Finding the biaxial strain in the (0001) plane that gives GaIn5P6 (P3m1) a chosen band gap

For GaIn5P6 (P3m1) I look for the biaxial strain in the (0001) plane at which the band gap comes to 0.75 eV, within 0.01 eV, using r2SCAN calculations in VASP 6.6.1. The runs I have available cover -2, -1, 0, +1 and +2 % and nothing in between.

My first calculation is at 0 %. It gives 0.83 eV. That is too high, and a single run does not tell me which way to go, so I try +2 % next. This gives 0.67 eV. Drawing a straight line through the last two results, I expect the target near +1.0 %. I take the closest available setting, +1 %, and get 0.75 eV. That meets the target 0.75 eV within the tolerance, and I stop.